## Selection from crystals that contain magnesium for a given band gap

Looking among 12 crystals that contain magnesium for a band gap of 0.8 eV within 0.1 eV. Band gap is calculated for one candidate at a time, with r2SCAN in GPAW.

Formation energy for each candidate, from earlier calculations:

| candidate | structure | formation energy (eV/atom) |
|---|---|---|
| MgCuO2 | R3m | -1.60 |
| MgAl2In2CdS8 | Imm2 | -1.10 |
| YMgAg | P6_3/mmc | -0.21 |
| MgAl2 | Cmcm | 0.02 |
| YMg2AsC | P4mm | -0.64 |
| Mg2Ge2Te3Se3 | Cm | -0.43 |
| BaSrMgTeO6 | F-43m | -2.55 |
| Mg2Cd3Hg3Se8 | P222 | -0.75 |
| Mg3Zn2CdTe6 | Pm | -0.79 |
| Mg2Ge | antifluorite | -0.34 |
| Mg3ZnO4 | Cmmm | -2.60 |
| Mg2SeS | P4/mmm | -1.56 |

The choice is guided by earlier results for crystals that contain magnesium: where the formation energy is higher, the band gap is mostly smaller.

1. The first candidate, YMg2AsC, gives 0.0 eV.
2. The value lies below the target, and a candidate with a lower formation energy is taken: MgAl2In2CdS8 (-1.10 eV/atom), which gives 2.3 eV.
3. The last two results, joined by a straight line, reach the target at a formation energy of approximately -0.80 eV/atom. The next candidate is therefore Mg3Zn2CdTe6 (-0.79 eV/atom), giving 1.8 eV.
4. This is too high, so a crystal with a higher formation energy is taken next: Mg2Cd3Hg3Se8, whose formation energy is -0.75 eV/atom. It gives 0.9 eV.

It is within tolerance, so this is the crystal sought.